# Finding the biaxial strain in the (11-20) plane at which GeTe (R3m) reaches a target maximum zone-centre phonon frequency without LO shift

We look for the biaxial strain in the (11-20) plane that brings the maximum zone-centre phonon frequency without LO shift of GeTe (R3m) to 130.6 cm⁻¹ (tolerance 0.6 cm⁻¹), using PBEsol in Quantum ESPRESSO 7.5. Runs are possible only at 0, +1, +2 and +3 %.

We start at 0 % and get 121.9 cm⁻¹. The first run uses the setting at one end of the range and gives a value that is too low. Only settings on one side remain, so +2 % comes next. It gives 130.7 cm⁻¹. With this result inside the tolerance, the search ends. It takes two runs in all.